### Search among crystals of space group P-3m1 for a target volume per atom

We require a crystal, from 15 crystals of space group P-3m1, whose volume per atom is 13.72 Å³ (tolerance 0.60 Å³). Each candidate is calculated in turn with VASP at the PBEsol level.

The following table gives the known mean atomic mass for every candidate.

<table>
<tr><th>candidate</th><th>mean atomic mass (u)</th></tr>
<tr><td>CaAl2Ga2</td><td>46.7</td></tr>
<tr><td>Ge2SnTeSe2</td><td>91.6</td></tr>
<tr><td>NiGeS2</td><td>48.9</td></tr>
<tr><td>Ta2Co3Si4</td><td>72.3</td></tr>
<tr><td>Al2CuAu</td><td>78.6</td></tr>
<tr><td>Ce2ZrSe6</td><td>93.9</td></tr>
<tr><td>Hf2Ti2AlN3</td><td>65.2</td></tr>
<tr><td>CaMg2SbAs</td><td>57.1</td></tr>
<tr><td>Ba2SrSi6</td><td>59.0</td></tr>
<tr><td>Na4PdPtC4</td><td>44.2</td></tr>
<tr><td>Zr4NbCrN6</td><td>49.5</td></tr>
<tr><td>BaZn2F6</td><td>42.5</td></tr>
<tr><td>CuPtSn2</td><td>124.0</td></tr>
<tr><td>Mg2CdN2</td><td>37.8</td></tr>
<tr><td>ScTiAl2O6</td><td>24.3</td></tr>
</table>

Past results for crystals of space group P-3m1 suggest that a higher mean atomic mass mostly means a larger volume per atom, and this is used to guide the search.

We began with NiGeS2, which gives 15.26 Å³. The value exceeds the target. We therefore moved to BaZn2F6, whose mean atomic mass is lower at 42.5 u, and obtained 13.69 Å³. The result lies within tolerance of the target of 13.72 Å³, so the search closes with this crystal.